Calculations with PBE+D3(BJ) in VASP 6.6.1 are used to find out at which biaxial strain in the (100) plane the mean nearest-neighbour distance of ZnCdBr2Cl2 (Cm) equals 2.5799 Å, to within 0.0010 Å. The set of settings for which runs can be carried out is fixed to 0, +1, +2 and +3 %.

The first run, at 0 %, gives 2.5657 Å. The current result is too low. Since stretching a crystal usually moves its atoms apart, the next setting is chosen on the side that corrects this, which is +1 %. It gives 2.5723 Å. The last two results define a straight line that reaches the target at about +2.2 %. Since the closest setting available is +2 %, the next run uses it and gives 2.5795 Å. The search is complete after three runs, because this value is within the tolerance.